**Searching crystals that contain nickel for a target density of states near the Fermi level**

The target is a density of states near the Fermi level of 0.743 states/eV per atom, with a tolerance of 0.020 states/eV per atom, among 11 crystals that contain nickel. Each candidate is calculated in turn with PBEsol in ABINIT.

Listed below is the mean nearest-neighbour distance of the candidates, as found in earlier calculations.

```
candidate   structure  mean nearest-neighbour distance (Å)
GaNi3C          Pm-3m                                 2.02
Ni5GeAs        P4/mmm                                 2.37
MgInNi2       Heusler                                 2.64
ZrNi             Pnma                                 2.60
AlNi5As        P4/mmm                                 2.36
ZrNi2Si2       I4/mmm                                 2.37
AlNiBN         P4/nmm                                 1.68
NiMo3           Pm-3n                                 2.49
NiH         rock salt                                 1.83
TiNiRuSi2       I-4m2                                 2.40
NiMo3      Cu3Au type                                 2.71
```

Guided by earlier results for crystals that contain nickel, the search assumes that a larger mean nearest-neighbour distance mostly means a higher density of states near the Fermi level.

The search begins with Ni5GeAs, which gives 0.603 states/eV per atom. Too low. The search turns to ZrNi, whose mean nearest-neighbour distance of 2.60 Å is larger, and finds 0.737 states/eV per atom. The target of 0.743 states/eV per atom is met by ZrNi, at 0.737 states/eV per atom, and the search ends after two runs.